The question is which of 16 germanium vacancies has a defect formation energy of 7.365 eV, within 0.400 eV. The defect formation energy is calculated with PBE in VASP 6.6.1, one candidate at a time.

For each candidate, the outward shift of the neighbours is known from previous calculations:

```
candidate	crystal structure	defect	mean outward shift of neighbours (Å)
Si3Ge3Sn	Imm2	Ge vacancy (site 3 of 6), cell of 27 atoms	-0.170
Si2Ge3SnN8	Pm	Ge vacancy (site 1 of 3), cell of 27 atoms	-0.005
SiGe4Sn3	P3m1	Ge vacancy (site 2 of 4), cell of 31 atoms	-0.254
Si3Ge3N8	C2	Ge vacancy (site 1 of 2), cell of 27 atoms	0.081
GeSiC2	R3m	Ge vacancy, cell of 27 atoms	0.193
SiGe5N8	I-4	Ge vacancy (site 1 of 2), cell of 27 atoms	0.048
Si7Ge3	R3m	Ge vacancy (site 3 of 3), cell of 29 atoms	-0.350
HfGeO4	I4_1/a	Ge vacancy, cell of 23 atoms	0.180
Ge	P6_3/mmc	Ge vacancy (site 1 of 2), cell of 31 atoms	-0.264
SiGeSn	P3m1	Ge vacancy (next to 3 Ge and 1 Si), cell of 35 atoms	-0.230
Si4Ge3Sn	Pm	Ge vacancy (site 1 of 3), +0.75% biaxial strain in the (100) plane, cell of 31 atoms	-0.480
Si2GeSnC2	P3m1	Ge vacancy, cell of 23 atoms	-0.435
SiGe2SnO8	Pmmm	Ge vacancy (site 2 of 2), cell of 35 atoms	0.099
SnGeSiC	P3m1	Ge vacancy, cell of 35 atoms	-0.326
HfGe2SnO8	C222	Ge vacancy, cell of 35 atoms	0.230
MnCo2Ge	Heusler	Ge vacancy, cell of 31 atoms	-0.020
```

Earlier results for germanium vacancies show that those with a larger outward shift of the neighbours mostly have a higher defect formation energy. I used this to choose the candidates.

The Ge vacancy in HfGe2SnO8 comes first. The calculation gives 10.290 eV. The result is above the target, so I took the Ge vacancy in SiGe5N8, with a smaller outward shift of the neighbours of 0.048 Å. It gives 7.585 eV. This is the crystal I was looking for, so the search ends here.